## Finding the isotropic strain that gives InN (wurtzite) a chosen energy above the undeformed crystal

For InN (wurtzite), the goal is an energy above the undeformed crystal of 26 meV/atom, with a tolerance of 7 meV/atom. The setting to vary is the isotropic strain, and each run is a PBEsol calculation in the unnamed plane-wave code. The available runs cover -5.62, -4.52, -2.54, -1.99 and -1.1 % and nothing in between.

The search opens at -1.1 %, where the result is 7 meV/atom.

So far the result is too low, and the energy rises as the crystal is deformed further. That points the search toward -1.99 %, where the value becomes 25 meV/atom.

This result falls inside the tolerance, and the search stops here.